The task is to identify, from 8 films that contain indium, a crystal whose ionisation energy equals 5.318 eV within 0.020 eV. I proceed candidate by candidate, calculating the ionisation energy with PBE+D3 in CP2K 2026.2. I begin with the band gap of the candidates, known from earlier calculations and given in the table below.

| candidate | crystal structure | film | band gap (eV) |
|---|---|---|---|
| InSb(11-20) | wurtzite | 4.7 Å | 1.377 |
| GaInAsN(11-20) | – | 8 Å, As at the surface | 0.552 |
| InP(10-10) | wurtzite | 3.6 Å | 1.718 |
| Ga2In2SbAsN2(11-20) | – | 8 Å, Sb at the surface | 0.433 |
| GaIn2Sb3(010) | Imm2 | 13.5 Å | 0.259 |
| Ga2In2AsPN2(11-20) | – | 8 Å, P at the surface | 0.595 |
| In3Sb2As(010) | Imm2 | 6.9 Å | 0.410 |
| GaInSbP(11-20) | R3m | 8.5 Å | 0.995 |

My choice is guided by earlier results for films that contain indium, in which those with a larger band gap mostly also show a higher ionisation energy.

The first candidate is Ga2In2AsPN2(11-20), with an ionisation energy of 5.248 eV. Too low. The next choice is therefore InSb(11-20), with a larger band gap of 1.377 eV. Its result is 4.951 eV. The result for InSb(11-20) moved away from the target, contrary to the rule of thumb, so the band gap is evidently not all that matters. I continue the search nonetheless. As the value is too low, I went on to InP(10-10), whose band gap of 1.718 eV is larger. The calculation gives 5.312 eV. The search is over: this is the crystal that meets the target of 5.318 eV.